**Worked example: a target density among crystals that contain manganese**

Exercise: which of 13 crystals that contain manganese has a density of 5.331 g/cm³, within 0.200 g/cm³? The density is calculated with SevenNet-l3i5 in SevenNet, one candidate at a time. The table below lists the mean atomic mass of each candidate, known in advance.

| candidate | structure | mean atomic mass (u) |
|---|---|---|
| MnO2 | rutile | 29.0 |
| Sr2MnFeO6 | Fm-3m | 38.2 |
| MnSnO3 | R32 | 44.3 |
| MnFeGe4 | I422 | 66.9 |
| Mn2Ni9Pt | Cmmm | 69.4 |
| Mn3Ni3GeP2 | P-6 | 52.8 |
| TiMnO4 | Cmmm | 27.8 |
| Mn2CrGaN | P4/mmm | 49.1 |
| MnO2 | Pnma | 29.0 |
| Rb2MnHgF6 | Fm-3m | 54.0 |
| MnGe4Te3Se2 | I4mm | 88.6 |
| CsYMn2O6 | P-6m2 | 42.8 |
| Mn3Ga | Pm-3n | 58.6 |

Use the trend found earlier for crystals that contain manganese: a higher mean atomic mass mostly means a higher density.

Calculating TiMnO4 first yields a density of 4.475 g/cm³. Too low, so the next pick has a higher mean atomic mass: Sr2MnFeO6, 38.2 u, giving 5.279 g/cm³. This is the crystal sought, found after two runs.